### Which of the crystals of four elements has the wanted band gap?

Which of 10 crystals of four elements has a band gap of 5.275 eV, within 0.100 eV? To answer this, we calculate the band gap with SCAN in VASP, one candidate at a time. These calculations start from structures that had been relaxed with PBEsol, not with the method used for the values themselves.

For each candidate we already know the mean atomic mass, as the following table shows.

| candidate | structure | mean atomic mass (u) |
|---|---|---|
| HfTi2NbSi4 | Pmmm | 59.9 |
| AlIn2Sb2P | I-4m2 | 88.5 |
| TiNb2MoN4 | P-3m1 | 48.2 |
| LaZnCo3Ni | P-6m2 | 73.3 |
| Na2TaNbO6 | R-3 | 41.6 |
| ZrHfW2Mo2 | Imm2 | 138.2 |
| CaTa4Sn3O14 | R-3m | 61.1 |
| YScInN3 | Imm2 | 48.5 |
| Ga2InSb2P | I-4m2 | 88.1 |
| HfSiCO6 | P1 | 35.0 |

Among crystals of four elements, earlier results show a general pattern: where the mean atomic mass is higher, the band gap is mostly smaller. This helps guide the search. Our first choice is Ga2InSb2P, and its band gap turns out to be 0.000 eV. Below the target: a lower mean atomic mass is needed, and HfSiCO6, at 35.0 u, gives 5.265 eV. This matches the target within the tolerance, so this crystal is the one we were looking for.